I looked for the biaxial strain in the (100) plane that brings the in-plane stress of HfSnPb2O6 (I4/m) to 4.856 GPa, within 0.500 GPa, using PBEsol in VASP and trying one setting after another. Bear in mind that the calculations can be set up at -1.6, -0.8, +0.8 and +1.6 % and at no other settings.

My starting point was -0.8 %, and the result there was -2.495 GPa. Since the value was too low and more stretching needs more tensile stress, the sensible next step was +1.6 %. It gave 4.546 GPa. Since this lies within the tolerance, the search was complete after two runs.